This search looks for the share of Zn replaced by Mg at which the mean nearest-neighbour distance of Zn3Cd3Se2S4 (P3m1) equals 2.5302 Å within 0.0040 Å. Each run is a PBE calculation in the unnamed plane-wave code. Runs are possible at 0, 33.3, 66.7 and 100 %, and at no settings outside this list.

My first run is at 66.7 % and gives 2.5024 Å. Too low so far. I need a second point to see the direction, and the run at 100 % gives 2.5311 Å. With 2.5311 Å at 100 %, the target of 2.5302 Å is reached within tolerance after two runs. If I interpolate between the runs, exactly 2.5302 Å corresponds to roughly 99.0 %.